Searching crystals that contain nitrogen for a wanted effective hole mass

Which of 13 crystals that contain nitrogen has an effective hole mass of 0.86 mₑ, within 0.02 mₑ? I calculated the effective hole mass for one candidate at a time, using LDA in FLEUR MaX-R8.1. Structure relaxation was done earlier, with PBEsol.

Below is the minimum direct gap of each candidate, taken from earlier calculations.

```
candidate  structure  minimum direct gap (eV)
GaBN2           P3m1                     3.39
Y2ScInN4         R3m                     1.41
Ba2IN           R-3m                     0.97
TiSi5N8        F-43m                     3.13
Sc3In2N5      I4/mmm                     0.47
Sc2AlInN4       Pmmm                     0.75
Y2AlInN4        P2/m                     1.50
ScInN2          Pmmn                     1.88
B2PN           P-4m2                     0.38
Sc2AlInN4        R3m                     1.49
YInN2           R-3m                     1.24
ScInN2          C2/m                     1.39
Al2GaN3        I-4m2                     3.23
```

In earlier results for crystals that contain nitrogen, the effective hole mass was mostly larger where the minimum direct gap was larger. I took this as the guide for the search.

Y2ScInN4 comes first. The calculation gives 0.43 mₑ.

Since the value is too low, the next choice is TiSi5N8, whose minimum direct gap is larger at 3.13 eV. The result is 0.85 mₑ.

So this crystal is the one that was wanted, and no further candidates need to be checked.